## Locating a crystal with a set band gap among crystals of space group R-3c

Among 9 crystals of space group R-3c, one with a band gap of 3.85 eV (tolerance 0.20 eV) is sought. Candidates are calculated one by one using PBEsol+D3(BJ) in SIESTA 5.4.2. Values of mean atomic mass, available for all candidates, are given in the following table.

```
candidate  mean atomic mass (u)
MgGeO3                     29.0
MgCO3                      16.9
Al2O3                      20.4
In2S3                      65.2
MgSiO3                     20.1
LaAlO3                     42.8
In2O3                      55.5
LiNO3                      13.8
GaF3                       31.7
```

For crystals of space group R-3c, earlier results link a higher mean atomic mass to a mostly smaller band gap. The next candidate is chosen on that basis.

Run 1: GaF3, 4.73 eV. Too high. Moving to a higher mean atomic mass, LaAlO3 (42.8 u) is calculated and yields 3.81 eV. The value agrees with 3.85 eV within tolerance, which identifies this crystal as the one being searched for.